**Matching a set minimum direct gap within a group of crystals of three elements**

Goal: a minimum direct gap of 1.21 eV ± 0.06 eV among 10 crystals of three elements. Candidates are calculated one by one (rev-vdW-DF2, CP2K). Structures: relaxed with PBE before these calculations. Candidates with their known mean atomic mass:

```
candidate         structure  mean atomic mass (u)
SiGe5N8                  Pm                    36
Zn3Cd2S5                R3m                    58
BaLiF3     cubic perovskite                    40
YGa5N6                 C2/m                    43
TiGe3O8                C2/m                    33
KSbSe2                 P2/c                    80
YAl5N6                 C2/m                    26
HfGe2N4                  Pm                    54
ZrSi5N8                  Pm                    25
ScBN2                Pna2_1                    21
```

Guide: for crystals of three elements, earlier results show a smaller minimum direct gap mostly where the mean atomic mass is higher.

1. The first run, for HfGe2N4, gives 1.34 eV.
2. Above the target, so a higher mean atomic mass is needed: Zn3Cd2S5, at 58 u, gives 1.15 eV.

The result meets 1.21 eV within the tolerance, and this crystal is the one looked for.